In this exercise we search among 12 crystals that contain molybdenum for one whose formation energy is −0.15 eV/atom within 0.02 eV/atom. Each candidate is calculated in turn with PBEsol in the unnamed plane-wave code.

From earlier calculations we have the mean nearest-neighbour distance for each candidate. These values are shown below.

```
candidate         mean nearest-neighbour distance (Å)
HfWMoC2 (R3m)                                    2.14
WMo (P2_1/m)                                     2.72
ZrTaWMoSi8 (P2)                                  2.53
RuWMo2 (Heusler)                                 2.69
Mo3P2C (R32)                                     2.33
Ta3MoC4 (Pmmm)                                   2.20
Mo5B6 (Cmmm)                                     2.04
W2Mo3 (I4/mmm)                                   2.72
NiMo3 (Pm-3n)                                    2.49
TiMoC (R3m)                                      2.09
Zr2MoC2N (P3m1)                                  2.24
NbMo3 (Cmmm)                                     2.70
```

Earlier results for crystals that contain molybdenum show that those with a larger mean nearest-neighbour distance mostly have a higher formation energy, and we use this to guide the choice among the candidates.

The search opens with RuWMo2, whose formation energy is 0.20 eV/atom. We are above the target and therefore move to a smaller mean nearest-neighbour distance. For Mo3P2C, at 2.33 Å, we find −0.40 eV/atom. A linear estimate from the last two points places the target at a mean nearest-neighbour distance of roughly 2.48 Å. We therefore take NiMo3 (2.49 Å), the nearest of those left, and obtain 0.02 eV/atom. Having completed three runs, we can state the outcome of the exercise. The rule of the search, read against the results obtained, requires a mean nearest-neighbour distance between 2.33 Å and 2.49 Å if the crystal is to reach −0.15 eV/atom. Since none of the remaining candidates has a mean nearest-neighbour distance in that range, the search stops here without a match, the nearest result being 0.02 eV/atom for NiMo3.